### Strain along [001] under uniaxial stress required for a target volume per atom in W3MoSe8 (Imm2)

This record addresses the following question: at which strain along [001] under uniaxial stress does the volume per atom of W3MoSe8 (Imm2) reach 20.98 Å³, within 0.04 Å³? The answer is determined by calculations with rVV10 in the unnamed plane-wave code. Calculations are available only at the following settings: -3, -1.5, 0, +1.5 and +3 %.

The search begins at 0 %, where the result is 21.37 Å³.

As stretching a crystal usually gives it more volume, and the value obtained so far was too high, the search continued with -3 %. The result was 20.99 Å³.

The search therefore ends, having required two runs in total.